The aim is to find the pressure that gives InBN2 (R3) a density of 5.609 g/cm³, to within 0.050 g/cm³. Runs with r2SCAN+D3(BJ) in VASP 6.6.1 settle the question. Runs are available only at the following settings: 0, 2.5, 5 and 10 GPa.

A first run at 0 GPa yields 5.214 g/cm³. Going to 5 GPa is the natural next step, because the value is too low and pressure raises the density. The run at 5 GPa gives 5.514 g/cm³. The direction was right, but the step was too small. At 10 GPa, further along, the result is 5.745 g/cm³. Between 5 GPa and 10 GPa there is no available setting, and neither of them comes within the tolerance of the target. The target, 5.609 g/cm³, still lies between their two results. The closer of the pair is 5 GPa, at 5.514 g/cm³, and a straight-line estimate places the target at about 7.1 GPa.